**Which of the crystals of space group Imm2 comes closest to the wanted formation energy**

This page tracks a search through 12 crystals of space group Imm2 for a formation energy of -0.643 eV/atom within 0.100 eV/atom, with each candidate calculated separately in SevenNet at the SevenNet-0 level. We start from the mean nearest-neighbour distance of each candidate, which earlier calculations provide, as shown in the following table.

```
candidate    mean nearest-neighbour distance (Å)
GaInCu2O4                                   1.92
Sc2Al2GaAs5                                 2.50
Al2In3As4P                                  2.52
Cd2PbTe2Se                                  2.84
LiAuPdO2                                    2.06
Ti2NbSnO8                                   2.00
BaAl2SnO6                                   2.00
MgSiO3                                      1.82
Nb2SiS                                      2.56
BaCaTi2O6                                   2.02
AlGa2P2N                                    2.18
HfTi2SnO8                                   1.99
```

For crystals of space group Imm2, earlier results suggest that the mean nearest-neighbour distance and the formation energy mostly rise together, so those with a larger mean nearest-neighbour distance tend to have a higher formation energy. This guides the choice.

A first calculation for Al2In3As4P gives a formation energy of -0.335 eV/atom. The target lies below this value. The next crystal should have a smaller mean nearest-neighbour distance, and Sc2Al2GaAs5, at 2.50 Å, is chosen. Its result is -0.634 eV/atom. Since the result agrees with the target value, -0.643 eV/atom, within the tolerance, this is the crystal we wanted.